Which of 11 crystals that contain oxygen has a minimum direct gap of 4.971 eV, within 0.100 eV? The minimum direct gap is calculated with r2SCAN0 in the unnamed plane-wave code, one candidate at a time. Crystal structures were taken from earlier PBEsol relaxations.

The mean atomic mass of each candidate is known in advance:

```
candidate,structure,mean atomic mass (u)
LuYZr2O7,Imma,50.76
CsLiMoO4,F-43m,42.83
TiSiO4,P2_1,23.32
Na6WSiO8,P2,29.87
BaSrHfTiO6,P4/nmm,54.73
Lu3Sb5O12,I-43m,66.28
Lu2Zr2O7,Fd-3m,58.58
Y2O3,R-3c,45.16
ScGaCu2O4,P-3m1,38.22
La2SnPbO6,R-3,69.97
LaSO,Cmce,62.32
```

Among crystals that contain oxygen, a higher mean atomic mass has mostly gone with a smaller minimum direct gap in earlier results, and the search uses this as a guide.

The search begins with Y2O3, which gives 7.271 eV. To bring the value down, La2SnPbO6 is chosen for its higher mean atomic mass of 69.97 u. It yields 4.936 eV. This crystal meets the target of 4.971 eV, and the search stops here.